Question: at which biaxial strain in the (0001) plane does the minimum direct gap of Sc2GaInSe6 (R3) reach 0.428 eV, within 0.007 eV? We answer this with PBEsol calculations in VASP. The list of possible settings is fixed: -2, -1, 0, +1 and +2 %. Runs at other settings are not possible.

Run 1 is at 0 % and gives 0.445 eV.

The value is above the target. To find the direction, a second run is made at +1 %. The result is 0.481 eV.

Wrong direction. A run at -1 %, on the other side, gives 0.408 eV.

The target of 0.428 eV lies between the results for -1 % and 0 %. These two settings are neighbours. Neither result falls within the tolerance. The nearest is 0 %, at 0.445 eV. A linear estimate puts the matching setting at about -0.5 %.